### Worked example: choosing from crystals of space group Cm that contain nitrogen by band gap

Which of 10 crystals of space group Cm that contain nitrogen has a band gap of 1.855 eV, to within 0.090 eV? The band gap is calculated with PBE in GPAW, one candidate at a time. We begin with the mean nearest-neighbour distance of each candidate, known from previous calculations and set out below.

\begin{tabular}{lr}
\hline
candidate & mean nearest-neighbour distance (Å) \\
\hline
TiTaWN3 & 2.1661 \\
Al3InN4 & 1.9354 \\
TiTa5N3 & 2.1394 \\
TaNbCN & 2.2414 \\
HfSiN2O & 1.7887 \\
Hf2Si3GeN8 & 1.8703 \\
HfSi3Ge2N8 & 1.8860 \\
TaWCN & 2.2014 \\
YAl2N3 & 1.9596 \\
ZrHf2TiN4 & 2.2234 \\
\hline
\end{tabular}

In earlier results for crystals of space group Cm that contain nitrogen, those with a larger mean nearest-neighbour distance have mostly had a smaller band gap, so we choose candidates with this in mind. For the first candidate, TiTa5N3, we obtain a band gap of 0.000 eV. The target has not been reached, and so the next choice is HfSi3Ge2N8, with a smaller mean nearest-neighbour distance (1.8860 Å). This gives 1.442 eV. From a linear estimate, a mean nearest-neighbour distance of about 1.8134 Å should hit the target. Of the remaining crystals, HfSiN2O is closest at 1.7887 Å, and its result is 3.143 eV. A linear estimate from the last two results points to a mean nearest-neighbour distance of roughly 1.8624 Å. Among those not yet tried, Hf2Si3GeN8 lies nearest with 1.8703 Å, and we obtain 1.968 eV. After four runs, the position is as follows. The search rule and the values already obtained place the wanted mean nearest-neighbour distance between 1.8703 Å and 1.8860 Å, yet no remaining candidate lies within those limits. The nearest we came was Hf2Si3GeN8, with 1.968 eV.